Goal: a lattice parameter a of 3.557 Å (within 0.001 Å) for C (diamond), to be reached by adjusting the pressure. All runs used PBE in VASP. The runs were limited to 0, 2, 4 and 6 GPa. No other settings were possible.

A first calculation at 0 GPa gave 3.573 Å. Since the value was too high and pressure usually shortens the lattice parameters, the setting was moved to 4 GPa. That run gave 3.563 Å.

A linear estimate placed the target at about 6.4 GPa. The run was made at 6 GPa instead, as the nearest possible setting, and gave 3.557 Å. The search ended here, since the result was inside the tolerance. Total: three runs.